The aim is to identify one of 12 crystals that contain germanium with an effective electron mass of 0.39 mₑ, accurate to 0.01 mₑ, and SCAN calculations in VASP are carried out candidate by candidate. The geometries entering these calculations stem from an earlier relaxation with PBEsol. For each of the candidates, the band gap has already been calculated in earlier work, and these values are collected in the table below.

| candidate | band gap (eV) |
|---|---|
| HfGeO4 (P-4m2) | 1.457 |
| ZrGeO4 (Cmmm) | 1.903 |
| ZrGeO4 (P-4m2) | 1.499 |
| SrGeCO (P3m1) | 1.140 |
| TiGe2O6 (C2) | 4.530 |
| Hf2SiGeO8 (Pm) | 3.135 |
| Si5Ge3 (Cm) | 0.761 |
| TlAgGe2O6 (R-3) | 0.697 |
| Si4Ge (R3m) | 0.761 |
| Zn4SiGe2SnN8 (P1) | 2.025 |
| SiGe2SnO8 (Imm2) | 2.339 |
| HfGe3O8 (P2) | 3.232 |

Among crystals that contain germanium, earlier results indicate that a larger band gap mostly goes together with a larger effective electron mass, which served as a guide in selecting the next candidate. HfGeO4 is taken as the first candidate and yields 0.27 mₑ. As the result falls short of the target, the search turns to a crystal with a larger band gap, namely ZrGeO4 (Cmmm) (1.903 eV), and obtains 0.39 mₑ. This value matches the target of 0.39 mₑ within the tolerance, so this crystal is the one sought.